## Biaxial strain in the (111) plane needed for the target Fermi velocity of MnIrSb (half-Heusler)

At which biaxial strain in the (111) plane does the Fermi velocity of MnIrSb (half-Heusler) come to 4.061 ×10⁵ m/s, within 0.010 ×10⁵ m/s? We answer this with PBEsol calculations in VASP 6.6.1. Only the settings 0, +0.75, +1.5 and +2.25 % are available for runs.

The first result, at 0 %, is 4.287 ×10⁵ m/s.

Since the first run, at an extreme setting, came out too high, settings on only one side are left. Next: +1.5 %, giving 4.120 ×10⁵ m/s.

A straight line through the last two runs reaches the target at about +2.03 %. The nearest available setting, +2.25 %, gives 4.061 ×10⁵ m/s.

This is within tolerance of the target, so the search ends.